Which of 15 crystals of space group P3m1 has a density of 5.627 g/cm³, within 0.200 g/cm³? We calculate the density with PET-OMat-S in UPET, one candidate at a time.

Here is the mean atomic mass of each candidate, known before the search begins.

| candidate | mean atomic mass (u) |
|---|---|
| Co2Ir | 103 |
| Ga5SbAs6 | 77 |
| AgPd2Sn2 | 112 |
| PtSi5SnC5 | 43 |
| BaHfS3 | 82 |
| Al2SbP | 52 |
| InNi3AgBi | 101 |
| Zn2Cd2SeS3 | 66 |
| In2AsP | 84 |
| InCu2Pd2SnBi2 | 124 |
| Al3NiPt | 67 |
| NbWMoC3 | 68 |
| YTiCdSi2 | 61 |
| Zr3Hf2NbN6 | 67 |
| Al3CoCu | 41 |

For crystals of space group P3m1, earlier results suggest that a higher mean atomic mass usually goes with a higher density. This helps us decide which candidate to try.

First up is NbWMoC3, for which we obtain 10.391 g/cm³. Too high. The next candidate should have a lower mean atomic mass, so we take Al3CoCu, at 41 u, and get 4.754 g/cm³. A linear estimate from the last two results suggests a mean atomic mass of about 45 u. Among the crystals still left, PtSi5SnC5 is nearest, at 43 u. Its result is 5.647 g/cm³. This lies within the tolerance, so the search ends with this crystal.